Calculations with PBE in GPAW are used to find the share of As replaced by P at which the lattice parameter c of FeAs2 (Pnnm) comes to 2.873 Å, within 0.002 Å. Runs are possible at 0, 6.25, 12.5 and 25 % and at no other settings.

A first run was made at 6.25 %, giving 2.882 Å. This value is too high, and from a single run the direction of the correction cannot be told, so a second run was made at 12.5 %. It gave 2.872 Å. The value is accepted, since it falls within the tolerance of the target. The search ends after two runs. The setting that would give exactly 2.873 Å is estimated at about 11.87 % by interpolation between the runs.